Which of 12 crystals of space group Cmm2 that contain molybdenum had a bulk modulus of 232.29 GPa, within 3.00 GPa? To find out, we calculated the bulk modulus of one candidate at a time, using PET-OMat-S in UPET. The following table shows the formation energy for each candidate, taken from earlier calculations.

| candidate | formation energy (eV/atom) |
|---|---|
| TaW2Mo | -0.062 |
| ZrFe3Mo3Si6 | -0.325 |
| W3Mo5 | -0.003 |
| TiTaNbMo3 | -0.069 |
| Rb4MoSe2S2 | -0.852 |
| Nb3W4Mo | -0.016 |
| Ta2NbWMo2 | -0.071 |
| Ta2W3Mo | -0.040 |
| Nb2WMo3 | -0.026 |
| TaWMo2Si8 | -0.418 |
| TaNbNiMo3 | -0.007 |
| TaNbWMo3 | -0.063 |

Among crystals of space group Cmm2 that contain molybdenum, a higher formation energy had mostly gone together with a higher bulk modulus in earlier results. This pattern helped us decide which candidate to try.

1. We started with TaWMo2Si8. Its bulk modulus was 198.73 GPa.
2. We were below the target. Following the rule of thumb, we tried Ta2NbWMo2, whose formation energy of -0.071 eV/atom is higher. The result was 222.99 GPa.
3. The result was below the target. We therefore picked Ta2W3Mo, with a higher formation energy of -0.040 eV/atom, and got 246.79 GPa.
4. We were above the target. Following the rule of thumb, we tried TaNbWMo3, whose formation energy of -0.063 eV/atom is lower. The result was 234.24 GPa.

This crystal met the target of 232.29 GPa within the tolerance, so we stopped.